Biaxial strain in the (001) plane as a control on the minimum direct gap of SiGeO4 (Cmmm)

We ask at which biaxial strain in the (001) plane the minimum direct gap of SiGeO4 (Cmmm) reaches 3.230 eV, within 0.050 eV, and answer this with WC calculations in GPAW 26.7.0. It should be kept in mind that the calculations were restricted to -3, -1.5, 0, +1.5 and +3 %.

At 0 %, the initial run returns 2.886 eV.

The value lies below the target. Since one run alone cannot show the direction, we try +1.5 % next and obtain 2.705 eV.

Fitting a straight line to the last two results gives an estimate of about -2.9 %. The nearest available choice is -3 %, where the calculation returns 3.323 eV.

With the target between the values at -3 % and 0 %, a run at the intermediate setting -1.5 % follows. It yields 3.095 eV.

Between the adjacent settings -3 % and -1.5 %, the results enclose the target of 3.230 eV, but each lies outside the tolerance, so no setting qualifies. The closest result, 3.323 eV, comes from -3 %. A linear estimate puts the crossing at about -2.4 %.

The table below lists every run described above, in the order in which it was carried out.

| strain (%) | minimum direct gap (eV) |
|---|---|
| 0 | 2.886 |
| 1.5 | 2.705 |
| -3 | 3.323 |
| -1.5 | 3.095 |